## Crystals that contain iron with a given volume per atom

Which of 11 crystals that contain iron has a volume per atom of 8.1 Å³, within 0.3 Å³? The volume per atom is calculated with PBE in VASP 6.6.1, one candidate at a time.

Each candidate with its known mean atomic mass:

| candidate | structure | mean atomic mass (u) |
|---|---|---|
| Zr3FeRu | P6_3/m | 86.12 |
| CrInFeO4 | R3m | 40.95 |
| FeCoNi2B4 | Cm | 34.43 |
| TmVMn4Fe7 | Imm2 | 63.89 |
| TiFeSb | half-Heusler | 75.16 |
| ErFe5Sn | Pnma | 80.74 |
| BaAl9Fe2 | P6/mmm | 40.99 |
| Tm3V2Fe2 | Pbcm | 102.91 |
| FePbCO2 | P4/mmm | 61.41 |
| Fe4CoNi2 | R-3m | 57.10 |
| Fe2Mo4C | Fd-3m | 72.50 |

The candidates are crystals that contain iron. Earlier results for crystals that contain iron indicate that a higher mean atomic mass mostly comes with a larger volume per atom, and this guides which candidate is tried.

First candidate: Tm3V2Fe2, giving 19.5 Å³. The next candidate, CrInFeO4, has a lower mean atomic mass of 40.95 u and gives 12.2 Å³. Too high: the search moves to a lower mean atomic mass, choosing FeCoNi2B4 (34.43 u). The result is 8.0 Å³. The value lies within the tolerance, so this crystal is the answer to the search.